Among crystals that contain tantalum, a crystal with a given density of states near the Fermi level

To find which of 11 crystals that contain tantalum reaches a density of states near the Fermi level of 0.501 states/eV per atom within 0.010 states/eV per atom, calculations with r2SCAN in the unnamed code are made candidate by candidate.

The table below lists the mean atomic mass, already known, for each candidate.

| candidate | structure | mean atomic mass (u) |
|---|---|---|
| TaSi4C5 | P3m1 | 35.3 |
| Ti3TaSi2Ge2 | Pmmm | 65.7 |
| TaPd | P4/nmm | 143.7 |
| Ta2CN | Cmc2_1 | 97.0 |
| TaNb2CN2 | Amm2 | 67.8 |
| Ta3Nb | Fm-3m | 158.9 |
| Ti3TaSi4 | Pmm2 | 54.6 |
| TaPd3 | P6_3/mmc | 125.1 |
| TiTaMo2Si4 | Pmm2 | 66.6 |
| TaGe2 | P6_222 | 108.7 |
| TaIr | P4/mmm | 186.6 |

The choice is guided by earlier results for crystals that contain tantalum: in these, a higher mean atomic mass mostly comes with a higher density of states near the Fermi level. First comes TiTaMo2Si4, with a density of states near the Fermi level of 0.427 states/eV per atom. Too low a result calls for a higher mean atomic mass, and TaNb2CN2, with 67.8 u, gives 0.448 states/eV per atom. Since the result is too low, the next candidate has a higher mean atomic mass. This is TaGe2, at 108.7 u, and it gives 0.342 states/eV per atom. Contrary to the rule of thumb, TaGe2 moved the result away from the target. The mean atomic mass therefore does not decide everything, and the search continues. With the result below the target, TaPd is chosen for its higher mean atomic mass of 143.7 u. It gives 0.502 states/eV per atom. The crystal thus meets the target within the tolerance, and the search ended.